Target: an estimated Vickers hardness of 4.32 GPa, within 0.40 GPa. Candidates: 12 crystals that contain aluminium. I calculate them one by one with PET-OMat-S+D3(BJ), in UPET.

From previous calculations, the candidates have the following volumes per atom:

| candidate | structure | volume per atom (Å³) |
|---|---|---|
| Al3Ga3As5P | P3m1 | 22.395 |
| Al3InN4 | P-43m | 11.599 |
| AlGaInAs3 | P1 | 24.585 |
| AlGa5Sb6 | Cm | 28.849 |
| Al3SbAs2 | P3m1 | 24.807 |
| AlGa4In2Sb7 | Imm2 | 30.551 |
| Al4AsP3 | P-43m | 20.846 |
| Al2InSbAs2 | Imm2 | 26.408 |
| AlGa4In2As7 | Imm2 | 24.444 |
| Al5AsP4 | I-4 | 20.723 |
| AlGa4In2P7 | Imm2 | 21.624 |
| AlGa4In2N7 | Imm2 | 12.450 |

My choice follows earlier results for crystals that contain aluminium, in which the estimated Vickers hardness is mostly lower where the volume per atom is larger. First candidate: AlGa4In2N7. Result: 13.09 GPa. Too high. Moving to a larger volume per atom, the next choice is Al2InSbAs2 (26.408 Å³), which yields 4.23 GPa. This crystal fits, which ends the search.